The question is which of 10 scandium vacancies has a defect formation energy of 4.557 eV, within 0.300 eV. We calculate the defect formation energy for one candidate at a time, with PBE in the unnamed code.

The table below lists the maximum shift of a host atom of each candidate, known from earlier calculations.

| candidate | crystal structure | defect | max. shift of a host atom (Å) |
|---|---|---|---|
| Y2ScAlN4 | R3m | Sc vacancy (site 2 of 2), cell of 47 atoms | 0.217 |
| BaSc4Si3 | P4/mmm | Sc vacancy, cell of 31 atoms | 0.256 |
| Sc2O3 | C2/m | Sc vacancy (site 3 of 3), cell of 44 atoms | 0.302 |
| ScNbB2 | Pmn2_1 | Sc vacancy, cell of 31 atoms | 0.124 |
| Sc2AlInN4 | Cm | Sc vacancy (site 2 of 2), cell of 31 atoms | 0.162 |
| Sc2GaInN4 | P3m1 | Sc vacancy (site 2 of 2), cell of 31 atoms | 0.426 |
| Sc3GaO6 | R-3 | Sc vacancy (site 2 of 2), cell of 39 atoms | 0.249 |
| Sc2SeO2 | I4/mmm | Sc vacancy, cell of 44 atoms | 0.218 |
| ScInO3 | R32 | Sc vacancy, cell of 39 atoms | 0.319 |
| YScCo4B4 | P4/mmm | Sc vacancy, cell of 39 atoms | 0.068 |

To guide the choice, we rely on a trend seen in earlier results for scandium vacancies: where the maximum shift of a host atom is larger, the defect formation energy is mostly higher as well.

Run 1: the Sc vacancy in Sc2AlInN4, which gives 8.782 eV. The value exceeds the target. A candidate with a smaller maximum shift of a host atom is the Sc vacancy in YScCo4B4 (0.068 Å), and its result is 4.518 eV. The search is complete: this is the crystal we were after, found after two runs.